# A crystal with a chosen shear modulus among crystals that contain oxygen

This entry searches 14 crystals that contain oxygen for a shear modulus of 43 GPa within 3 GPa, calculating one candidate at a time by PBEsol in VASP. The volume per atom of each candidate is known from earlier calculations and is listed below.

| candidate | structure | volume per atom (Å³) |
|---|---|---|
| LuAlGa2O6 | R3 | 10.25 |
| Li2GaInO4 | P2/m | 9.90 |
| Mg6WSO12 | R-3 | 10.14 |
| LaCuO3 | cubic perovskite | 11.15 |
| ScAuO2 | P6_3/mmc | 13.60 |
| ZrPb2O6 | P-3m1 | 12.07 |
| InAuO2 | P6_3/mmc | 14.66 |
| HfO2 | P4_2/mnm | 12.34 |
| K2BaMgP2O8 | P-3m1 | 13.07 |
| HfGeO4 | C2/m | 12.68 |
| BeSeO4 | I-4 | 13.09 |
| Si3GeO8 | C2/m | 8.24 |
| BaSrTi2O6 | P4/mmm | 12.24 |
| Sr2HfSnO6 | P4/mmm | 13.58 |

For crystals that contain oxygen, earlier results show that a lower shear modulus mostly comes with a larger volume per atom. This guides my choice among the candidates.

1. Si3GeO8 comes first and gives 188 GPa.
2. The value exceeds the target. Next comes ScAuO2, with a larger volume per atom of 13.60 Å³, and it gives 44 GPa.

The search is complete after two runs, since this is the crystal sought.